## Searching crystals that contain oxygen for a wanted density

There are 13 crystals that contain oxygen to choose from. We look for one with a density of 3.346 g/cm³, within 0.100 g/cm³. The density is calculated with AM05 in SIESTA, one candidate at a time.

For all candidates, the mean atomic mass is known in advance. It is listed below.

```json
[
  {"candidate": "RbZn2BCl2O3", "structure": "R32", "mean atomic mass (u)": 38.44},
  {"candidate": "Au2O3", "structure": "Fdd2", "mean atomic mass (u)": 88.39},
  {"candidate": "BaMgHfTiO6", "structure": "F-43m", "mean atomic mass (u)": 48.40},
  {"candidate": "MgTi2O5", "structure": "Cmc2_1", "mean atomic mass (u)": 25.00},
  {"candidate": "La5YO9", "structure": "P3m1", "mean atomic mass (u)": 61.83},
  {"candidate": "MgZnO2", "structure": "R-3m", "mean atomic mass (u)": 30.42},
  {"candidate": "Zn4SeO3", "structure": "P-43m", "mean atomic mass (u)": 48.56},
  {"candidate": "BaCaRu2O6", "structure": "Imm2", "mean atomic mass (u)": 47.55},
  {"candidate": "Zn4SO3", "structure": "Pm-3m", "mean atomic mass (u)": 42.70},
  {"candidate": "Mg2GeSnO6", "structure": "R3", "mean atomic mass (u)": 33.59},
  {"candidate": "Si2N2O", "structure": "Cmc2_1", "mean atomic mass (u)": 20.04},
  {"candidate": "TiSnO3", "structure": "P4mm", "mean atomic mass (u)": 42.91},
  {"candidate": "CaSO4", "structure": "I4_1/a", "mean atomic mass (u)": 22.69}
]
```

Earlier results for crystals that contain oxygen show a trend. Those with a higher mean atomic mass mostly have a higher density. We use this to choose the next candidate. We start with Au2O3. The result is 11.194 g/cm³. This is too high. So we pick a crystal with a lower mean atomic mass: CaSO4, with 22.69 u. It gives 3.289 g/cm³. The result is close enough to the target. This crystal is the answer.